Using MACE 0.3.16 with MACE-MPA-0+D3(BJ), we calculate the Debye temperature of 9 crystals of three elements one by one until one comes to 454.15 K, within 8.00 K.

The known mean atomic mass of all candidates is listed in the following table.

| candidate | structure | mean atomic mass (u) |
|---|---|---|
| Sc2ZnO4 | spinel | 31.33 |
| Mg3CdO4 | Amm2 | 31.17 |
| Al4Sb3As | P-43m | 68.52 |
| ZrGeO4 | P4/nbm | 37.98 |
| LuGa3O6 | Cm | 48.01 |
| ScAlO3 | Cm | 23.99 |
| Zr3Si3N8 | R3 | 33.57 |
| MgZn6O7 | C2/m | 37.76 |
| Y3GaO6 | R3 | 43.24 |

Among crystals of three elements, a higher mean atomic mass has mostly gone with a lower Debye temperature in earlier results, and the search uses this as a guide. The calculation for Al4Sb3As, the first candidate, yields a Debye temperature of 282.70 K. Too low. The next choice is LuGa3O6, whose mean atomic mass of 48.01 u is lower, and its result is 424.39 K. A straight line through the last two results puts the target at a mean atomic mass of about 43.70 u. Of the remaining candidates, Y3GaO6 comes nearest (43.24 u), and it gives 457.43 K. The result is close enough to 454.15 K, and this crystal completes the search.